For Al6AsP5 (P-4m2), the question is which pressure gives a lattice parameter c of 16.4380 Å, within 0.0100 Å. Calculations with GFN1-xTB, run in tblite, are used to answer it. Calculations are available only at the following settings: 0, 1, 2, 3 and 4 GPa.

The search starts at 2 GPa, and the value there is 16.5104 Å.

Because pressure usually shortens the lattice parameters, a result that is too high tells us which side to search on. The next run uses 3 GPa and gives 16.4426 Å.

This is within the tolerance, so the search ends here.